### Searching crystals of four elements for a given effective electron mass

The question is which of 13 crystals of four elements has an effective electron mass of 0.23 mₑ, within 0.04 mₑ. I calculated the effective electron mass with PBEsol in SIESTA 5.4.2, one candidate at a time. For each candidate, the band gap is already available from earlier calculations:

| candidate | structure | band gap (eV) |
|---|---|---|
| CaMgAl4O8 | F-43m | 4.4 |
| Zn5CdTe2S4 | Cm | 0.8 |
| ScZnAlO4 | Imma | 3.5 |
| LaYGa2O6 | I-42m | 3.7 |
| MgCdHgTe3 | P3m1 | 0.5 |
| NaSbTeSe | R3m | 0.9 |
| Na3LiNb4O12 | R3 | 2.8 |
| YGaIn2O6 | R3 | 2.1 |
| NaHf2BiO6 | I-42m | 2.2 |
| RbMg2AsSe | I-4m2 | 0.6 |
| LiGaHg2Te4 | I-4 | 0.6 |
| Li4Zn4Sb3P | P-43m | 0.6 |
| Hf2SiGeO8 | I-4 | 4.3 |

Among crystals of four elements, the earlier data show band gap and effective electron mass mostly rising together: a larger band gap usually means a larger effective electron mass. The choice of candidates follows that.

1. The first candidate is LiGaHg2Te4, and its effective electron mass comes out at 0.07 mₑ.
2. Too low. Moving to a larger band gap, the next candidate is Zn5CdTe2S4 (0.8 eV), which gives 0.12 mₑ.
3. That's too low, so next is a crystal with a larger band gap: NaSbTeSe, at 0.9 eV. It gives 0.15 mₑ.
4. That's below the target. Next is NaHf2BiO6, whose band gap is larger at 2.2 eV, and it gives 0.46 mₑ.
5. Since the result is above the target, I picked a crystal with a smaller band gap, YGaIn2O6 with 2.1 eV, and got 0.25 mₑ.

YGaIn2O6 comes out at 0.25 mₑ, which is close enough to 0.23 mₑ. The search took five runs.